The runs below search for the biaxial strain in the (001) plane that gives Ti3Al8Mo (Imm2) a volume per atom of 15.15 Å³, allowing 0.06 Å³ either way. They were done with r2SCAN in VASP 6.6.1. The data set contains runs for -3, -1.5, 0, +1.5 and +3 %, and for no other settings.

The first setting tried is 0 %, and the result is 15.46 Å³. At this point the value is too high. The search continues on the side given by the fact that stretching a crystal usually gives it more volume, which leads to −3 % and a result of 14.88 Å³. A linear estimate from the last two runs gives about −1.6 %. The next run is therefore at −1.5 %, the nearest available setting, and the result is 15.18 Å³. Since this falls within the tolerance, the search is complete.

The runs described above are summarised in the table below, in the order in which they were performed.

<table>
<tr><th>strain (%)</th><th>volume per atom (Å³)</th></tr>
<tr><td>0</td><td>15.46</td></tr>
<tr><td>−3</td><td>14.88</td></tr>
<tr><td>−1.5</td><td>15.18</td></tr>
</table>